### Choosing the biaxial strain in the (0001) plane that gives Al3Ga4P7 (R3m) a wanted density

Here the task is to find which biaxial strain in the (0001) plane gives Al3Ga4P7 (R3m) a density of 3.134 g/cm³, within 0.009 g/cm³, and GFN1-xTB calculations in tblite do the work. Now, runs can be done at -1, 0, +1 and +2 %, but not at any other setting.

We start at 0 %, which gives 3.110 g/cm³. What we have so far is too low. Physics helps here: stretching a crystal usually lowers its density. Following that, the next setting is -1 %, and it gives 3.156 g/cm³. Neither neighbouring setting does the job. The result for -1 % and the one for 0 % bracket the target of 3.134 g/cm³, but both are outside the tolerance, so the search stops without a match. The nearer one is -1 %, at 3.156 g/cm³, and interpolating linearly between them puts the target at about -0.5 %.